Among 13 crystals that contain gallium, we look for a band gap of 1.16 eV within 0.05 eV, computing each candidate with r2SCAN in VASP 6.6.1. Before these calculations, we relax the crystal structures with PBEsol.

For each candidate we already know the mean atomic mass, given below:

```
candidate           mean atomic mass (u)
AlGa2In3N6 (Cm)                       50
YScGaN3 (P3m1)                        41
Ga5SbP4 (I-4m2)                       59
Ga2BiN3 (Cm)                          65
Ga2In4SbAs2P3 (Cm)                    80
Ga2AsN (Pm)                           57
Al2GaInSe6 (P-3m1)                    71
Al2Ga3InN6 (P3m1)                     38
Be4GaRe (F-43m)                       49
Y3GaN4 (P3m1)                         49
La3GaN4 (Pm-3m)                       68
Ga2AsN (Pmn2_1)                       57
MnGaFeCo (F-43m)                      60
```

Among crystals that contain gallium, a higher mean atomic mass has mostly gone together with a smaller band gap in earlier results, and the search makes use of this.

We start with Al2Ga3InN6. The calculation gives 1.41 eV. To lower the result, we pick YScGaN3, whose mean atomic mass is higher at 41 u. The calculation gives 1.21 eV. This crystal matches the target of 1.16 eV, and the search stops after two runs.